Goal for NaGe5 (P-42_1m): find the strain along [110] under uniaxial stress that gives a density of 5.254 g/cm³, to within 0.007 g/cm³. Runs are done in VASP at the LDA level. Calculations are limited to -2, -1, 0, +1 and +2 %.

First run at 0 %: 5.328 g/cm³. Stretching a crystal usually lowers its density. With the value too high, that points to +1 % as the next setting. Result: 5.293 g/cm³.

A straight line through the last two runs reaches the target at about +2.1 %. The nearest available setting is +2 %, which gives 5.258 g/cm³. That is within the tolerance of the target, so the search stops here.